The search looked for a shear modulus of 163.6 GPa, within 7.0 GPa, among 12 crystals of space group P-6m2. Each candidate was calculated in turn in UPET at the PET-MAD-S 1.6 level. The volume per atom of each candidate, known from earlier calculations, was as follows.

| candidate | volume per atom (Å³) |
|---|---|
| Mo2SiP | 14.58 |
| ZrMo3N4 | 10.59 |
| TiNb2MoN4 | 10.36 |
| W2MoN3 | 10.11 |
| Nb3VC2N2 | 12.29 |
| Zr2WMoN4 | 12.76 |
| Na2Be2SbAs | 20.93 |
| HfNb3N4 | 10.88 |
| Ba2Cu2CS | 20.69 |
| HfNbC2 | 11.89 |
| TaWMo2C4 | 12.26 |
| Ta2VN3 | 10.12 |

The choice of candidates followed earlier results for crystals of space group P-6m2, in which a larger volume per atom mostly came with a lower shear modulus.

Ta2VN3 was calculated first. Its shear modulus was 235.2 GPa. The value lay above the target, so Mo2SiP, with a larger volume per atom (14.58 Å³), followed. It gave 161.1 GPa. Mo2SiP met the target with 161.1 GPa, after two runs.